We searched 12 crystals of space group Cmmm for a longitudinal speed of sound of 7.4 km/s within 0.1 km/s, calculating one candidate at a time with MACE-MPA-0 in MACE. Earlier calculations give the mean nearest-neighbour distance of each candidate:

| candidate | mean nearest-neighbour distance (Å) |
|---|---|
| GeSn3O8 | 1.99 |
| SnSiO4 | 1.85 |
| Cu5Pt | 2.58 |
| Mg3ZnO4 | 2.12 |
| NbW3Si8 | 2.62 |
| CoCu2Pt | 2.60 |
| Ni3IrSi8 | 2.36 |
| ZrHfNi8As4 | 2.43 |
| Hf3TiGe4 | 2.65 |
| NbOsO4 | 2.03 |
| WMoO6 | 1.93 |
| HfTiNbN3 | 2.19 |

The choice is guided by earlier results for crystals of space group Cmmm: where the mean nearest-neighbour distance is larger, the longitudinal speed of sound is mostly lower. The search begins with HfTiNbN3, at 6.8 km/s. Below the target, hence NbOsO4 next, whose mean nearest-neighbour distance of 2.03 Å is smaller. Result: 5.7 km/s. NbOsO4 took the value further from the target despite its mean nearest-neighbour distance, so the rule of thumb has limits here. We continue. Since the value is too low, we pick SnSiO4 with its smaller mean nearest-neighbour distance (1.85 Å) and obtain 8.4 km/s. A straight line through the last two results puts the target at a mean nearest-neighbour distance of about 1.92 Å. Closest among those left is WMoO6 (1.93 Å), which gives 7.4 km/s. That matches 7.4 km/s within tolerance, and this crystal is the one looked for, found after four runs.